Finding the biaxial strain in the (0001) plane that gives Sc4InN5 (R-3m) a desired effective hole mass

To find out which biaxial strain in the (0001) plane gives Sc4InN5 (R-3m) an effective hole mass of 0.587 mₑ, within 0.003 mₑ, we carry out a series of WC calculations in FLEUR. Before these calculations, all structures were relaxed with LDA. Calculations are available only at the following settings: -1, 0, +1 and +2 %.

A first calculation at 0 % yields 0.382 mₑ.
This is too low, and from one run alone we cannot tell which way to go. A second run at +1 % gives 0.580 mₑ.
The last step went the right way but not far enough, so we go on to +2 %, which gives 0.587 mₑ.
This is within the tolerance, so the search ends here after three runs.